At which pressure does the density of Mg2SeS (P3m1) reach 2.592 g/cm³, within 0.020 g/cm³? Calculations with BLYP in SIESTA answer this. Calculations are available only at 0, 2, 4 and 6 GPa.

A first calculation at 4 GPa yields 2.735 g/cm³. The last result was too high. In general, pressure raises the density. This led to 2 GPa as the next setting, with a result of 2.639 g/cm³. The value moved toward the target but did not reach it. So 0 GPa is tried next. It gives 2.534 g/cm³. The search found no setting within the tolerance. The target of 2.592 g/cm³ falls between the results for 0 GPa and 2 GPa. No setting lies between these two. The best result is that for 2 GPa, 2.639 g/cm³. A linear estimate puts the target at about 1.1 GPa.